Sought: a crystal among 16 crystals of four elements whose minimum direct gap is 3.983 eV, within 0.200 eV. The minimum direct gap is obtained with GLLB-SC in GPAW, for one candidate at a time. All calculations were performed on structures previously relaxed with PBE.

For all candidates, the mean atomic mass is known beforehand. The values are listed below.

| candidate | structure | mean atomic mass (u) |
|---|---|---|
| ScAlGaN3 | Imm2 | 30.6 |
| Al2Ga3InAs6 | C2 | 69.0 |
| MgH2SeO5 | C2/c | 20.6 |
| YAl3Ga2N6 | P3m1 | 32.8 |
| BaCaSeO | P4/mmm | 68.1 |
| YAl2GaO6 | R32 | 30.9 |
| ZnCd2Te2S | Cm | 96.2 |
| BaTiH2S2 | Pmm2 | 41.9 |
| K2CuBiBr6 | Fm-3m | 83.0 |
| Ba2ZnBiSb | Ima2 | 134.2 |
| TiSnPb2O6 | R3m | 67.7 |
| ScAlGaN3 | P3m1 | 30.6 |
| Y2TaNbO8 | C222 | 48.3 |
| CdSnTeSe | Pmm2 | 109.4 |
| GaCuPCl | R3m | 49.9 |
| SiGe2PbSe5 | Cm | 86.2 |

A trend known from earlier results for crystals of four elements was used: a higher mean atomic mass mostly goes with a smaller minimum direct gap.

The first candidate is MgH2SeO5, and its minimum direct gap comes out as 6.353 eV. Since the value is too high, a candidate with a higher mean atomic mass is chosen. TiSnPb2O6 (67.7 u) gives 4.219 eV. A straight line through the last two results puts the target at a mean atomic mass of about 72.9 u. Of the remaining candidates, Al2Ga3InAs6 comes closest (69.0 u), and it gives 1.152 eV. A crystal with a lower mean atomic mass is required, as the last value is too low. BaCaSeO, whose mean atomic mass is 68.1 u, yields 4.016 eV. The target of 3.983 eV is matched within the tolerance by this crystal, and the search was closed after four runs.